Finding the strain along [110] under uniaxial stress that gives MgSe (rock salt) the density we want

We want the strain along [110] under uniaxial stress at which the density of MgSe (rock salt) reaches 4.24 g/cm³, within 0.01 g/cm³, and we find it with r2SCAN calculations in VASP 6.6.1. We can only run calculations at -1.5, 0, +1.5 and +3 %, so those are the settings we have to work with.

Our first try is at 0 %, and it comes out at 4.21 g/cm³.
Right now we are too low. Here the physics helps: stretching a crystal usually lowers its density. That points us to −1.5 %, which gives 4.24 g/cm³.
We are within the tolerance now, so we can stop. In total it takes two runs.